For FeCo4Ni (P3m1), the biaxial strain in the (0001) plane giving a density of 9.138 g/cm³ within 0.010 g/cm³ is sought by calculation (PBEsol, VASP). Available settings for the runs: -0.5, 0, +0.5 and +1 %. No other values can be run.

Starting at 0 %, the result is 9.266 g/cm³.
With the value too high, +1 % is taken next, since stretching a crystal usually lowers its density. Obtained: 9.134 g/cm³.
That meets the target 9.138 g/cm³ within tolerance. Search stopped after two runs.
For exactly 9.138 g/cm³, interpolation gives about +0.970 %.